Which of 13 crystals of three elements has a volume per atom of 13.929 Å³, within 0.500 Å³? We calculate the volume per atom candidate by candidate with PET-OMat-S in UPET. The mean atomic mass is already known for every candidate. The table lists it:

<table>
<tr><th>candidate</th><th>structure</th><th>mean atomic mass (u)</th></tr>
<tr><td>TaNb3N4</td><td>Pm</td><td>64.46</td></tr>
<tr><td>Nb2WMo2</td><td>Fmm2</td><td>112.31</td></tr>
<tr><td>Ag3Au2Bi</td><td>R32</td><td>154.42</td></tr>
<tr><td>MoSiGe</td><td>Cmmm</td><td>65.55</td></tr>
<tr><td>ZnCd3S4</td><td>P-43m</td><td>66.36</td></tr>
<tr><td>Zr3HfC4</td><td>Pm-3m</td><td>62.53</td></tr>
<tr><td>Li6CoSn2</td><td>P-62m</td><td>37.55</td></tr>
<tr><td>Ga4Te3S3</td><td>Immm</td><td>75.79</td></tr>
<tr><td>Li2MnF6</td><td>P4_2/mnm</td><td>20.31</td></tr>
<tr><td>Hf5SnN8</td><td>F-43m</td><td>80.23</td></tr>
<tr><td>InAgBi</td><td>Imm2</td><td>143.89</td></tr>
<tr><td>MnNiSb</td><td>half-Heusler</td><td>78.46</td></tr>
<tr><td>Ti4CoIr7</td><td>C2/m</td><td>133.00</td></tr>
</table>

Earlier results for crystals of three elements show that those with a higher mean atomic mass mostly have a larger volume per atom. This guides the choice of the next candidate. We start with ZnCd3S4. The calculation gives 24.541 Å³. Since the result is too high, we go to a lower mean atomic mass: Li2MnF6, at 20.31 u, gives 10.725 Å³. A linear estimate from the last two results places the target near a mean atomic mass of 30.99 u. We take Li6CoSn2, the closest remaining candidate at 37.55 u, and obtain 17.871 Å³. We end the search after three runs with no crystal found. Applied to the values obtained, the rule that guides the search requires a mean atomic mass between 20.31 u and 37.55 u. All untried candidates lie outside this window. The closest value is Li2MnF6's, 10.725 Å³.